Finding the share of Se replaced by Sb at which ZrSe3 (sheet) reaches the wanted distance to the site's neighbours

Goal: the share of Se replaced by Sb at which the distance to the site's neighbours of ZrSe3 (sheet) reaches 2.555 Å, within 0.002 Å. Calculations with r2SCAN in VASP 6.6.1 answer this. The available settings are limited to 0, 4.17, 8.33 and 16.67 %.

We start at 16.67 % and obtain 2.626 Å.

Result of the first run: too high, at the end of the range of settings. The search therefore continues on the one remaining side, with 8.33 %, which gives 2.555 Å.

The target, 2.555 Å, is met within tolerance. Search complete.